**Crystals that contain magnesium selected by their minimum direct gap**

We ask which of 11 crystals that contain magnesium has a minimum direct gap of 6.826 eV, within 0.200 eV. The minimum direct gap is calculated with HSE06@PBE in GPAW 26.7.0, one candidate at a time. All calculations start from crystal structures that were first relaxed with r2SCAN. Each candidate's mean atomic mass, known beforehand, appears in the table below.

```
candidate             mean atomic mass (u)
MgCdSeS (P3m1)                          62
K4MgAsP (R3m)                           41
MgZn3F8 (Immm)                          31
MgSe (rock salt)                        52
Na2MgC2O6 (R-3)                         17
MgSiP2O8 (Amm2)                         20
Mg2SnO4 (Imma)                          33
Mg2HfGeO6 (Cc)                          40
MgS2 (R-3m)                             29
Mg2ZnO3 (P-3m1)                         27
Sr2MgGe2O7 (P-42_1m)                    38
```

Among crystals that contain magnesium, a higher mean atomic mass has mostly gone together with a smaller minimum direct gap in earlier results, and the search makes use of this.

For Mg2SnO4, the first candidate, the calculated minimum direct gap is 4.425 eV.

As the value is too low, the next candidate should have a lower mean atomic mass. For Na2MgC2O6, with 17 u, the calculation gives 6.781 eV.

That crystal meets the target within the tolerance, so the search concludes here, having taken two runs.